**The biaxial strain in the (0001) plane that gives RbBiF6 (R-3) a chosen volume per atom**

Calculations with MACE-MPA-0, run in MACE 0.3.16, were used to find the biaxial strain in the (0001) plane that brings the volume per atom of RbBiF6 (R-3) to 20.325 Å³, allowing a deviation of 0.040 Å³. For this question the available runs cover 0, +1, +2 and +3 % only.

A first calculation at +2 % returns 20.624 Å³. Given that stretching a crystal usually gives it more volume, a result that is too high calls for a move toward 0 %. The run there gives 20.031 Å³. Taking a straight line through the previous two runs, the target falls at about +1.0 %, and the closest setting that can be used, +1 %, produces 20.328 Å³. This meets the target of 20.325 Å³ within the tolerance, and the search is complete.